A search for a wanted longitudinal speed of sound among crystals that contain indium

Which of 12 crystals that contain indium has a longitudinal speed of sound of 4.99 km/s, within 0.10 km/s? Calculations in UPET with PET-OMAD-S answer this, one candidate after another.

We know the mean atomic mass of each candidate in advance. The table shows these values.

```
candidate      structure  mean atomic mass (u)
Al2GaIn3As6         P3m1                 76.47
Ga2In3As5             Cm                 85.85
Y3InAg2            P-3m1                 99.55
ScAlInN3            P3m1                 38.13
GaIn2AsP2             Cc                 72.71
InBP2               P3m1                 46.89
LiIn2BiSeS          Imm2                 92.77
In4BP5                Cm                 62.50
InPt2        cubic Laves                168.33
ScAl2In2N5         I-4m2                 39.86
Na3Sc2InS6          C2/m                 38.84
AlGaIn2AsP3           Cm                 61.77
```

Earlier results for crystals that contain indium help here. In them, mean atomic mass and longitudinal speed of sound mostly move in opposite directions. The choice of candidate follows from this. The first crystal tried is ScAlInN3. The result is 7.89 km/s. The value is too high. We therefore choose a crystal with a higher mean atomic mass. That crystal is Y3InAg2, with 99.55 u. It gives 3.77 km/s. Drawing a straight line through the two latest results gives a mean atomic mass of about 81.36 u. The nearest candidate left is Ga2In3As5, with a mean atomic mass of 85.85 u. Its result is 4.13 km/s. A linear estimate from the last two results points to a mean atomic mass of about 53.12 u. The closest remaining candidate is InBP2, with 46.89 u. Its result is 5.81 km/s. The last two results define a straight line. That line reaches the target at a mean atomic mass of about 65.91 u. Of the candidates left, In4BP5 is nearest (62.50 u). It yields 5.05 km/s. This crystal meets the target within the tolerance. No further candidates are needed.